Our aim is a density of states near the Fermi level of 0.547 states/eV per atom for BaSrIrO4 (I4mm), within 0.004 states/eV per atom. The setting to vary is the biaxial strain in the (001) plane, and each run is an LDA calculation in SIESTA 5.4.2. We took structures that had already been relaxed with PBEsol. Runs can be done at -2.4, -1.2, 0, +1.2 and +2.4 %, but not at any setting in between or beyond.

A first calculation at +2.4 % yields 0.581 states/eV per atom. The value from the first run, taken at one end of the settings, is too high. Settings on one side are all that is left to try. Next comes +1.2 %, giving 0.549 states/eV per atom. That meets the target of 0.547 states/eV per atom. The search is complete after two runs.